Which of 11 crystals that contain cobalt has a density of 10.7 g/cm³, within 0.3 g/cm³? The density is calculated with PBEsol in VASP, one candidate at a time. The table gives the mean atomic mass, already known, for every candidate.

| candidate | structure | mean atomic mass (u) |
|---|---|---|
| CoRh3 | Cu3Au type | 91.92 |
| FeCo3Si4 | R3 | 43.12 |
| FeCoPt2 | Pmmm | 126.23 |
| NbCoNiSi2 | I-4m2 | 53.34 |
| Co2NiSi6 | I4/mmm | 38.34 |
| TaAlCo | Cmmm | 88.95 |
| ZrCo2Si2 | I4/mmm | 53.05 |
| Sr3Co2O6 | R-3c | 43.34 |
| Co2RuSi6 | Immm | 43.05 |
| VCo3 | Cu3Au type | 56.94 |
| TmCo3Ag2 | P6/mmm | 93.58 |

For crystals that contain cobalt, earlier results show that the density is mostly higher when the mean atomic mass is higher, so the next candidate is chosen with that in mind.

ZrCo2Si2 comes first. Its density is 6.7 g/cm³. The value falls short, so the next candidate has a higher mean atomic mass: TaAlCo (88.95 u), giving 10.6 g/cm³. It is therefore the crystal that was sought, and no further candidates need checking.